This section describes a search among 12 crystals that contain tantalum for one whose formation energy equals 0.21 eV/atom, within 0.03 eV/atom. Each candidate is calculated individually with PBE in GPAW 26.7.0.

The mean nearest-neighbour distance of each candidate is known from earlier calculations and is listed below.

| candidate | mean nearest-neighbour distance (Å) |
|---|---|
| TaNbSbAs (Imm2) | 2.674 |
| Ta2SiGe (Pmmm) | 2.628 |
| Ta2VAl9 (Fmmm) | 2.688 |
| TiTaAg2 (P4/mmm) | 2.855 |
| TaCoPtRu (P4mm) | 2.628 |
| Ti3Ta3Al2C4 (P3m1) | 2.268 |
| Na4TaSbAs4 (I222) | 2.713 |
| TaAlWMo (F-43m) | 2.763 |
| TiTaC2 (P-6m2) | 2.118 |
| TaNiIr2Si4 (Pm) | 2.367 |
| Ta6AlSi (Pm-3) | 2.650 |
| Ta3SbS10 (P4mm) | 2.335 |

For crystals that contain tantalum, previous results indicate that the formation energy is mostly higher where the mean nearest-neighbour distance is larger. The next candidate is chosen on this basis.

TaCoPtRu is taken as the first candidate. The calculated formation energy is −0.15 eV/atom. Since the result falls short of the target, the next candidate should have a larger mean nearest-neighbour distance. TiTaAg2, at 2.855 Å, is selected and yields 0.21 eV/atom. This crystal is therefore the one sought, and the search ends after two runs.